### Finding the biaxial strain in the (010) plane that gives Zr2Hf2TiN5 (Immm) a target volume per atom

For Zr2Hf2TiN5 (Immm), we search for the biaxial strain in the (010) plane that gives a volume per atom of 10.66 Å³ within 0.03 Å³, using PBEsol in Quantum ESPRESSO. Runs exist only at the following settings: -3, -2, -1 and 0 %.

Starting at 0 %, the calculation gives 11.19 Å³. So far the result is too high. Because stretching a crystal usually gives it more volume, the next run uses -2 % and obtains 10.84 Å³. A straight line through the last two runs reaches the target at about -3.0 %. The nearest available setting is -3 %, which gives 10.66 Å³. This value falls within the tolerance of the target, so the search ends here after three runs.